Our goal was a mean nearest-neighbour distance of 2.612 Å, within 0.001 Å, for CaMg2CdSe4 (Cm). The question was which biaxial strain in the (001) plane gave this, and we found out by calculation with PBEsol in VASP 6.6.1. We restricted ourselves to 0, +1, +2 and +3 %, because no calculations could be carried out at any other setting.

The first run, at 0 %, gave 2.606 Å.

We were too low at this stage. Since stretching a crystal usually moves its atoms apart, we moved to +2 %, on the side that should correct this. That run gave 2.616 Å.

Using a linear estimate from the last two runs, we expected the target at about +1.2 %. The run at +1 %, the nearest available setting, gave 2.612 Å.

That was close enough, and the search ended here.